A band gap of 3.373 eV, within 0.100 eV, is the target of this search among 9 crystals of three elements. For each candidate, the band gap is obtained from a separate r2SCAN calculation in VASP. The geometries are those obtained from an earlier relaxation with PBEsol. The following table gives the known mean atomic mass of every candidate.

| candidate | structure | mean atomic mass (u) |
|---|---|---|
| Ti2TaB6 | R-3m | 37.9 |
| Cs3CuO | P6_3/mmc | 95.7 |
| Li2CO3 | C2/c | 12.3 |
| Mg4As2S | P3m1 | 39.9 |
| Mg2ZnO3 | Immm | 27.0 |
| Mg3ZnO4 | P4/mmm | 25.3 |
| HfZnAu2 | Heusler | 159.5 |
| Ga5In2P7 | R3m | 56.8 |
| FePd2Pt | Pmmm | 115.9 |

The choice of candidates is guided by earlier results for crystals of three elements, in which a higher mean atomic mass mostly goes with a smaller band gap.

1. As the first candidate, Li2CO3 is calculated, and its band gap comes out as 5.731 eV.
2. The last result exceeds the target. A candidate with a higher mean atomic mass is therefore calculated: Cs3CuO (95.7 u), which yields 1.795 eV.
3. From the last two results, a linear estimate points to a mean atomic mass of roughly 62.3 u. Among those left, Ga5In2P7 is closest with 56.8 u. It returns 1.392 eV.
4. The result for Ga5In2P7 moved away from the target, contrary to the rule of thumb, which shows that the mean atomic mass is not the only factor. The search is continued. A lower mean atomic mass is sought in the next candidate because the last result lies below the target. This leads to Mg3ZnO4, with 25.3 u, which gives 3.331 eV.

The search ends here, since this crystal reaches the target of 3.373 eV within the tolerance after four runs.